**Finding the share of Zn replaced by Fe that gives ZnTe (wurtzite) a desired lattice parameter c**

The question here is at which share of Zn replaced by Fe the lattice parameter c of ZnTe (wurtzite) reaches 7.1055 Å, within 0.0006 Å. Calculations with r2SCAN in the unnamed code are used to answer it. Calculations are available only at the following settings: 0, 5.56, 12.5 and 25 %.

At 25 %, the first run gives 7.1116 Å.

Starting at the limit of the range, the first run gave too high a value. The remaining settings all lie on one side of it. Of these, 12.5 % comes next. Its run gives 7.1051 Å.

With that, the target is met within the tolerance, and the search ends.

An interpolation between the runs places the exact value of 7.1055 Å at roughly 13.27 %.